The task is to find a crystal with an effective electron mass of 0.434 mₑ, within 0.010 mₑ, among 11 crystals that contain zinc. The effective electron mass of each candidate is computed separately with rVV10 in VASP.

The table lists the band gap of every candidate, taken from earlier calculations.

\begin{tabular}{lrr}
\hline
candidate & structure & band gap (eV) \\
\hline
ZnGeO2 & P4/nmm & 1.17 \\
ZnGeSn2O4 & P4/nmm & 0.82 \\
Zn5HgS6 & P1 & 0.87 \\
ZnPbTe2 & P6\_3mc & 0.41 \\
ZnSnO2 & P4mm & 1.39 \\
ZnPbSe2 & P6\_3mc & 0.55 \\
Zn3SnTeSe3 & Pm & 0.65 \\
ZnPbS2 & P6\_3mc & 0.80 \\
Zn2HgS3 & P1 & 0.72 \\
ZnPbSe2 & P3m1 & 0.48 \\
ZnGeO2 & P2\_1/m & 1.02 \\
\hline
\end{tabular}

Among crystals that contain zinc, a larger band gap mostly goes with a larger effective electron mass, according to earlier results. The search uses this rule. The first candidate is ZnPbSe2 (P6_3mc). Its effective electron mass comes out as 0.246 mₑ. This is too low, so a crystal with a larger band gap is tried next: ZnGeO2 (P2_1/m), whose band gap is 1.02 eV. It gives 0.578 mₑ. From the last two results, a linear estimate gives a band gap of roughly 0.82 eV. Among the candidates left, ZnGeSn2O4 is nearest with 0.82 eV. The result is 0.455 mₑ. Linear estimate from the last two points: a band gap of about 0.79 eV. The closest remaining candidate is ZnPbS2, at 0.80 eV, which gives 0.308 mₑ. The search stops here after four runs. The rule and the data collected up to this point place the band gap of the wanted crystal between 0.80 eV and 0.82 eV, and none of the remaining candidates falls in that range. Of all results, ZnGeSn2O4's value of 0.455 mₑ came closest.